The pressure at which the lattice parameter a of H2SeC4N (P2_1/c) equals 3.94 Å within 0.02 Å is sought. Calculations are carried out with r2SCAN+D3(BJ) in the unnamed plane-wave code. Calculations can be performed only at 0, 0.5, 1 and 1.5 GPa.

A first calculation at 0 GPa yields 4.05 Å.

So far the result is too high. It is known that pressure usually shortens the lattice parameters. The search is therefore moved to 0.5 GPa, and 3.97 Å is obtained.

Moving on in the same direction, a run at 1.5 GPa is made, giving 3.85 Å.

Since the results at 0.5 GPa and 1.5 GPa bracket the target, a run at 1 GPa is carried out next and yields 3.89 Å.

No setting meets the tolerance. The target of 3.94 Å lies between the results for the neighbouring settings 0.5 GPa and 1 GPa, but neither result is close enough. The closest is 0.5 GPa, with 3.97 Å. A straight line between the two results reaches the target at about 0.69 GPa.